The aim is to find the biaxial strain in the (0001) plane that brings the density of Hf2P (P-62m) to 12.41 g/cm³, with a tolerance of 0.04 g/cm³. Runs were done with MACE-MPA-0 in MACE. It should be kept in mind that calculations are possible at -3, -1.5, 0, +1.5 and +3 % and at no other settings.

The initial run was done at 0 % and yields 12.03 g/cm³. The value so far is too low. Since stretching a crystal usually lowers its density, the next run uses -1.5 %, which gives 12.23 g/cm³. A straight line through the last two runs reaches the target at about -2.8 %. The nearest available setting is -3 %, which gives 12.41 g/cm³. The target of 12.41 g/cm³ is thus met within tolerance, and the search stops here.